**The effective hole mass of crystals with the cubic perovskite structure compared with a target value**

Among 11 crystals with the cubic perovskite structure, the question is which has an effective hole mass of 0.208 mₑ, within 0.020 mₑ. To answer it, candidates are calculated in turn with PBEsol in VASP. For each candidate, the minimum direct gap is already known from previous calculations:

```
candidate  minimum direct gap (eV)
TiSnO3                        1.02
YBO3                          3.68
CsPbI3                        1.20
CsMgF3                        6.88
RbSnF3                        1.45
TlPbBr3                       1.38
LiCdCl3                       2.68
TlPbI3                        1.08
SrHfS3                        1.00
NaCdCl3                       2.62
KPbBr3                        1.43
```

Earlier data on crystals with the cubic perovskite structure show a tendency that helps here. Those with a larger minimum direct gap mostly also have a larger effective hole mass, and the next candidate is chosen accordingly. We begin with CsMgF3. Its effective hole mass comes out as 1.237 mₑ. That is too high, so the next candidate has a smaller minimum direct gap: KPbBr3, with 1.43 eV. It gives 0.132 mₑ. A straight line through the last two results puts the target at a minimum direct gap of about 1.80 eV. Of the candidates left, RbSnF3 comes nearest (1.45 eV), and it gives 0.206 mₑ. With this result the search is complete, and this is the crystal that was looked for.